Calculations with MACE-MPA-0 in MACE were used to find the strain along [11-20] under uniaxial stress that brings the uniaxial stress of TiNiSi4 (R-3m) to -1.28 GPa within 0.10 GPa. Within this data set, the setting takes the values -1, -0.5, +0.5 and +1 % only.

At -0.5 %, the first calculation yields -0.61 GPa. Because more stretching needs more tensile stress and the present value is too high, setting -1 % was taken next. It gave -1.21 GPa. The deviation from the target of -1.28 GPa is within the tolerance, and the search ends after two runs.